At which shear strain between [100] and [001] does the mean nearest-neighbour distance of Si5Ge (Imm2) come to 2.352 Å, within 0.001 Å? We answer this with r2SCAN calculations in GPAW 26.7.0. Calculations are available only at 0, +1.2, +2.4 and +3.6 %.

A first run at 0 % returns 2.364 Å. Because the first run, at the end of the range, produced a value above the target, the search continued on the only side left. The run at +1.2 % gave 2.363 Å.

The last step moved in the right direction but not far enough, so the next run is at +3.6 %, further on. It gives 2.352 Å. The target of 2.352 Å is thus met within the tolerance, and the search stops here.